The target is a mean nearest-neighbour distance of 1.8207 Å for VH2 (fluorite), within 0.0005 Å, and the variable to adjust is the biaxial strain in the (001) plane. Each run was a calculation with PBE in VASP. Because the available runs cover just -1.5, -1, -0.5 and 0 %, the question can only be answered to the resolution of these settings.

A first run was made at 0 %, and the result is 1.8241 Å. It is known that stretching a crystal usually moves its atoms apart. As the result up to this point was too high, this pointed towards -0.5 %, which gave 1.8205 Å. Since this is within the tolerance, the search stopped at this point, having taken two runs. If the runs are interpolated, a value of exactly 1.8207 Å would occur at roughly -0.472 %.